The aim is to find which of 12 films with (110) faces that contain silicon has a density of states near the Fermi level of 0.542 states/eV per atom, to within 0.010 states/eV per atom. The density of states near the Fermi level is calculated for one candidate at a time with r2SCAN in the unnamed plane-wave code.

The candidates and their mean nearest-neighbour distance, as obtained in earlier calculations, are tabulated below.

| candidate | crystal structure | film | mean nearest-neighbour distance (Å) |
|---|---|---|---|
| Al2Ni3Si(110) | – | 12 Å, Si at the surface | 2.43 |
| TiSi2(110) | Fddd | 8.2 Å | 2.50 |
| Zr3Si(110) | P4_2/n | 7.7 Å | 2.76 |
| ThSi2(110) | I4_1/amd | 5.8 Å | 2.60 |
| CoNiSi4(110) | C2/m | 10.8 Å | 2.28 |
| Pd2Ir7Ru5Si14(110) | – | 15 Å, Pd at the surface | 2.45 |
| HfTiSi2Ge2(110) | F222 | 6.4 Å | 2.51 |
| NiSi2(110) | fluorite | 7.6 Å | 2.31 |
| NiSi(110) | P2_13 | 9.5 Å | 2.29 |
| IrRuSiGe(110) | P4mm | 10.3 Å | 2.49 |
| TiTaSi3Ge(110) | – | 8 Å, Ge at the surface | 2.51 |
| ZrSi2(110) | Fddd | 4.4 Å | 2.49 |

For films with (110) faces that contain silicon, previous results indicate that the density of states near the Fermi level is mostly higher where the mean nearest-neighbour distance is larger, and the search makes use of this.

IrRuSiGe(110) is taken first, and its density of states near the Fermi level is 0.454 states/eV per atom.

This is too low, so a crystal with a larger mean nearest-neighbour distance comes next: HfTiSi2Ge2(110), whose mean nearest-neighbour distance is 2.51 Å. It gives 0.413 states/eV per atom.

HfTiSi2Ge2(110) does not follow the expected trend: its result is further from the target. The mean nearest-neighbour distance alone is therefore not a reliable guide, and the search carries on. Since the result is below the target, ThSi2(110) is chosen next for its larger mean nearest-neighbour distance of 2.60 Å. Its result is 0.544 states/eV per atom.

This crystal is therefore the one being looked for.